Which share of S replaced by Te gives HfSnS4 (P2/m) a volume per atom of 29.432 Å³? A deviation of up to 0.400 Å³ is accepted. The volume per atom is calculated with PBE+D3(BJ) in VASP. Runs are possible only at 0, 25, 50, 75 and 100 %.

The first run, at 25 %, gives 24.996 Å³. The result lies below the target. Which way to move is not yet clear, so a second run follows at 75 %. It gives 29.189 Å³. This is within the tolerance. The search ends.